A target surface energy among films with (11-20) faces

Using PBEsol in VASP 6.6.1, we calculate the surface energy of 12 films with (11-20) faces one after the other until one of them comes within 0.10 J/m² of 1.20 J/m².

The table below gives the mean nearest-neighbour distance for each candidate, taken from earlier calculations.

```
candidate          crystal structure   film  mean nearest-neighbour distance (Å)
LuYPCl(11-20)                    R3m  3.9 Å                               2.5872
La2Ni2I(11-20)                 P-6m2  6.1 Å                               2.7500
Al4InSb5(11-20)                  R3m  6.6 Å                               2.6823
SnPbTeSe(11-20)                  R3m  4.4 Å                               2.8090
TiTaCN(11-20)                    R3m  9.2 Å                               2.0852
TiMoN(11-20)                    P3m1  4.5 Å                               1.9708
Y2SO2(11-20)                   P-3m1  3.8 Å                               2.2148
ScTlSe2(11-20)                  R-3m  5.8 Å                               2.7347
GaIn4Sb2P3(11-20)                R3m  8.5 Å                               2.5443
AlGaO3(11-20)                    R3m  9.2 Å                               1.8440
In2CS(11-20)                     R3m  7.6 Å                               2.2343
SrAl2InSb(11-20)                P3m1  4.5 Å                               2.8249
```

In films with (11-20) faces, as earlier results show, the surface energy mostly decreases as the mean nearest-neighbour distance becomes larger. This served as our guide in the search.

We start with GaIn4Sb2P3(11-20), which gives 0.42 J/m². Too low, so we move to a smaller mean nearest-neighbour distance. The candidate In2CS(11-20) has 2.2343 Å and gives 0.86 J/m². The next candidate is chosen with a straight line through the last two results, which meets the target at a mean nearest-neighbour distance of about 1.9948 Å. This is closest to TiMoN(11-20) (1.9708 Å), which gives 2.84 J/m². A straight-line estimate through the latest two results gives a mean nearest-neighbour distance of about 2.1891 Å. Of the candidates not yet calculated, Y2SO2(11-20) lies nearest, at 2.2148 Å, and yields 1.16 J/m². Since this crystal meets the target, we stop here.